## The biaxial strain in the plane normal to [001] at which InGaZnO4 (R3m) reaches a given volume per atom

This part of the data set asks at which biaxial strain in the plane normal to [001] the volume per atom of InGaZnO4 (R3m) reaches 12.28 Å³, within 0.05 Å³. The answer comes from calculations with PBE in the unnamed plane-wave code. Calculations exist at -3.73, -1.21, -0.54, 0, +1 and +4.09 %. Settings in between were not run.

The first setting tried is 0 %, and the result is 12.13 Å³.

We know that stretching a crystal usually gives it more volume. With the value so far too low, the next run is placed at +1 %. It gives 12.25 Å³.

The result is within the tolerance, so the search stops here.